Which pressure gives MnHgSeS (P3m1) the mean nearest-neighbour distance we want

Using PBEsol in VASP 6.6.1, we look for the pressure at which MnHgSeS (P3m1) reaches a mean nearest-neighbour distance of 2.439 Å, allowing 0.001 Å either way. Runs can only be done at the following settings: 0, 0.5, 1 and 2 GPa.

Starting at 0 GPa, we get 2.445 Å.

We know that pressure usually brings the atoms closer together. With the current value too high, that points toward 0.5 GPa, which comes out at 2.439 Å.

This falls inside the tolerance, so the search is finished.